Calculations with HSE06@PBE in GPAW 26.7.0 were used to determine at which biaxial strain in the (0001) plane the band gap of GaInO3 (R-3) comes to 3.180 eV, within 0.020 eV. The crystal structures used here had been relaxed beforehand with PBEsol. Runs are available at -1.6, -0.8, 0, +0.8 and +1.6 % and at no other settings, which means the setting in question can only be one of these.

The initial run is made at −1.6 % and gives 3.449 eV. With the first run placed at an extreme setting and its result too high, the remaining choices all lay on one side of it. The search therefore continued with −0.8 %, and the result there was 3.373 eV.

A straight line through the last two runs reaches the target at about +1.23 %, so the nearest available setting, +1.6 %, is taken next and gives 3.043 eV. From a straight line through the last two runs, the target should be reached at about +0.60 %. The next run is therefore made at +0.8 %, the nearest setting available, and gives 3.171 eV. Since the value is within the tolerance, the search ends at this run, having used four runs in total.